# Finding a crystal with a chosen band gap among crystals that contain hafnium

Among 12 crystals that contain hafnium, we search for one whose band gap is 1.0 eV within 0.1 eV. The candidates are calculated one by one with revPBE, using GPAW. The crystal structures had been relaxed with PBE+D3(BJ) before these calculations. The table below lists the mean atomic mass of each candidate, which is already known.

| candidate | structure | mean atomic mass (u) |
|---|---|---|
| HfTiN2Cl2 | P2_1/m | 54.21 |
| HfSeS | P3m1 | 96.51 |
| ZrHf3S8 | P-3m1 | 73.60 |
| HfTeS | P3m1 | 112.72 |
| Hf2TiSnS8 | P2/m | 65.00 |
| HfSeS | Cm | 96.51 |
| HfSnSe3S | P3m1 | 94.36 |
| HfSe2 | CdI2 type | 112.14 |
| HfCl4 | P2/c | 64.06 |
| Hf2TeSeS2 | P3m1 | 104.61 |
| Hf3SeS5 | P31m | 86.08 |
| Hf3Se5S | P31m | 106.93 |

In crystals that contain hafnium, as earlier results show, the band gap mostly decreases as the mean atomic mass becomes higher. This served as our guide in the search.

Our first candidate, HfSeS (Cm), gives a band gap of 0.6 eV.

The result is below the target. We therefore pick Hf3SeS5, whose mean atomic mass is lower at 86.08 u, and obtain 0.8 eV.

A straight-line estimate through the latest two results gives a mean atomic mass of about 75.65 u. Of the candidates not yet calculated, ZrHf3S8 lies nearest, at 73.60 u, and yields 0.8 eV.

To bring the value up, we take Hf2TiSnS8, which has a lower mean atomic mass (65.00 u). This gives 0.2 eV.

Here the result for Hf2TiSnS8 went against the trend in mean atomic mass, moving away from the target. We take this into account and continue. Since the value is too low, the next choice is HfTiN2Cl2, with a lower mean atomic mass of 54.21 u. Its result is 1.0 eV.

This crystal therefore meets the requirement, which completes the search after five runs.